One candidate at a time, the minimum direct gap of 10 crystals that contain potassium is calculated with PBE0@PBE in GPAW until one comes to 3.71 eV within 0.20 eV. The crystal structures had been relaxed beforehand with r2SCAN. Each candidate's mean atomic mass is known in advance:

| candidate | structure | mean atomic mass (u) |
|---|---|---|
| K2Te | antifluorite | 68.60 |
| KClO3 | P2_1/m | 24.51 |
| KAu3S2 | C2/m | 115.69 |
| KZnF3 | cubic perovskite | 32.29 |
| K2NbSbO6 | Amm2 | 38.89 |
| KCdF3 | cubic perovskite | 41.70 |
| RbK2Cl3 | Immm | 45.00 |
| K6Si2O7 | P2_1/c | 26.85 |
| K2SnCl6 | P4/mnc | 45.51 |
| KLaHf2O6 | P4/mmm | 63.10 |

Earlier results for crystals that contain potassium show that those with a higher mean atomic mass mostly have a smaller minimum direct gap, which guides the choice.

The search starts with K2NbSbO6, which gives 4.03 eV. The last result is too high, so a crystal with a higher mean atomic mass comes next: KCdF3, at 41.70 u. It gives 7.85 eV. KCdF3 runs against the expected trend and moves away from the target. Other factors besides the mean atomic mass play a part. The search continues. As the value is above the target, KAu3S2 is chosen next for its higher mean atomic mass of 115.69 u. It yields 2.88 eV. That is too low. The next candidate has a lower mean atomic mass: K2Te (68.60 u), which gives 3.62 eV. The result is close enough to the target, and the search among crystals stops here.